Question: which of the 14 crystals of two elements reaches a mean nearest-neighbour distance of 1.680 Å, within 0.050 Å? It is answered by calculating one candidate at a time with LDA in SIESTA. For all candidates, the mean atomic mass is given below:

| candidate | mean atomic mass (u) |
|---|---|
| TiO2 (I4_1/amd) | 26.6 |
| SnO (Pbcm) | 67.4 |
| AlAg (NiAs type) | 67.4 |
| FePd (CsCl type) | 81.1 |
| AgMo (Cmmm) | 101.9 |
| V3Ir (Pm-3n) | 86.3 |
| CuSn (P6/mmm) | 91.1 |
| V3Se4 (C2/m) | 67.0 |
| SnPb (R-3m) | 163.0 |
| LiBi (CsCl type) | 108.0 |
| TiO2 (P3_221) | 26.6 |
| Bi2Te3 (R-3m) | 160.2 |
| SO3 (R-3c) | 20.0 |
| ZrS2 (P2_1/c) | 51.8 |

Earlier results for crystals of two elements show that those with a higher mean atomic mass mostly have a larger mean nearest-neighbour distance. This guides the choice of the next candidate.

1. First comes Bi2Te3. Its mean nearest-neighbour distance is 3.097 Å.
2. The result lies above the target, so TiO2 (I4_1/amd), whose mean atomic mass is lower at 26.6 u, is tried. It gives 1.915 Å.
3. That is too high, so a crystal with a lower mean atomic mass comes next: SO3, with a mean atomic mass of 20.0 u. It gives 1.683 Å.

The search therefore ends here, after three runs, with the crystal that reaches 1.680 Å.